To find which of 12 crystals of space group Fm-3m reaches a band gap of 1.5 eV (within 0.2 eV), I calculated candidates one after the other using HSE06 in VASP. Relaxation of the structures was done earlier, with PBE.

Here are the known values of the mean atomic mass for all the candidates.

```
candidate   mean atomic mass (u)
Cs2ScInBr6                  90.5
ScPb2AsO6                   63.0
Cs2TlBiBr6                 115.9
Sr2TiSnO6                   43.8
BaSrHf2O6                   67.8
Cs2AgBiCl6                  79.5
Ba2TaBiO6                   76.1
K2NiF6                      27.9
Cs2InAgBr6                  96.8
Cs2PtI6                    135.8
CsTlI3                     143.6
Rb2WCl6                     63.1
```

Earlier results for crystals of space group Fm-3m show that those with a higher mean atomic mass mostly have a smaller band gap, so I used that to guide the choice.

First up was K2NiF6, with a result of 4.2 eV.

The value was above the target. Going to a higher mean atomic mass meant Cs2AgBiCl6, at 79.5 u, which gave 2.9 eV.

A straight line through the last two results puts the target at a mean atomic mass of about 135.1 u. Of the candidates left, Cs2PtI6 comes nearest (135.8 u), and it gave 1.4 eV.

That puts it within the tolerance, so I stopped the search with this crystal.